**KAs2HO6 (P2_1/c): which biaxial strain in the (100) plane gave the volume per atom we were after**

The question was at which biaxial strain in the (100) plane the volume per atom of KAs2HO6 (P2_1/c) would reach 14.34 Å³, within 0.03 Å³, and we answered it with PBE calculations in VASP 6.6.1. Only the settings 0, +1.2, +2.4 and +3.6 % are admissible for the calculations.

We started at 0 % and got 14.24 Å³. At this point the value was too low. We knew that stretching a crystal usually gives it more volume, so we moved to +2.4 %, which gave 14.61 Å³. A straight line through the last two runs reached the target at about +0.6 %. The nearest setting available was +1.2 %, and it gave 14.41 Å³. We ran out of settings without a match. The neighbouring settings 0 % and +1.2 % bracketed 14.34 Å³, yet both results missed the tolerance. Of the two, +1.2 % came closest, at 14.41 Å³. Drawing a straight line between them put the target at roughly +0.7 %.